Which of 8 crystals of space group Imm2 has a band gap of 1.482 eV, within 0.060 eV? Runs with PBE+D4 in CP2K test one candidate at a time. The structures used here come from a relaxation with PBE. That step came first. The candidates, with their known mean atomic mass:

```
candidate,mean atomic mass (u)
Ga3As2P,65.0
AlGa4P5,46.1
SrGa2In2,91.3
Al5Sb2As3,60.3
Ga5Sb2As3,81.7
Al3As2P,43.6
In5Sb2As3,104.2
Al2GaAs2P,50.8
```

Guide for the search: in earlier results for crystals of space group Imm2, the band gap is mostly smaller where the mean atomic mass is higher.

The search starts with Al5Sb2As3. Result: 0.844 eV.

The result is too low. Next is a crystal with a lower mean atomic mass: Al3As2P, with 43.6 u. It gives 1.491 eV.

It matches 1.482 eV within the tolerance. The search ends with this crystal.